Screening crystals of two elements by entropy at 298 K

One candidate at a time, calculations with PET-OMAD-S in UPET determine the entropy at 298 K until one of 11 crystals of two elements gives 31.6 J/(K·mol of atoms) within 0.9 J/(K·mol of atoms).

The table below gives the known mean atomic mass for all candidates.

\begin{tabular}{lrr}
\hline
candidate & structure & mean atomic mass (u) \\
\hline
NbPt & Pmma & 143.99 \\
VIr3 & Cu3Au type & 156.90 \\
Cu2Au & cubic Laves & 108.02 \\
Al2S3 & R-3c & 30.03 \\
TiO2 & C2/m & 26.62 \\
PtSi2 & fluorite & 83.75 \\
CaTl3 & Cu3Au type & 163.30 \\
BeF2 & P3\_121 & 15.67 \\
CoSi & P2\_13 & 43.51 \\
LiMg & CsCl type & 15.62 \\
FeTe2 & Pa-3 & 103.68 \\
\hline
\end{tabular}

For crystals of two elements, earlier results link a higher mean atomic mass to a higher entropy at 298 K in most cases. The choice of the next candidate follows this trend.

Starting with VIr3, the search obtains 32.8 J/(K·mol of atoms). That is too high, so the next candidate has a lower mean atomic mass: NbPt, with a mean atomic mass of 143.99 u. It gives 35.7 J/(K·mol of atoms). Contrary to the rule of thumb, the value for NbPt lies further from the target, so other factors besides the mean atomic mass play a part. Since the value lies above the target, the search picks Cu2Au, whose mean atomic mass of 108.02 u is lower. It gives 39.5 J/(K·mol of atoms). With Cu2Au, the result drifts away from the target, so the rule based on the mean atomic mass does not hold here. Since the value lies above the target, the search picks PtSi2, whose mean atomic mass of 83.75 u is lower. It gives 26.9 J/(K·mol of atoms). A straight line through the last two results puts the target at a mean atomic mass of about 92.80 u. Among the remaining candidates, FeTe2 comes nearest (103.68 u) and gives 32.2 J/(K·mol of atoms). This crystal meets the target of 31.6 J/(K·mol of atoms), so no further candidate follows.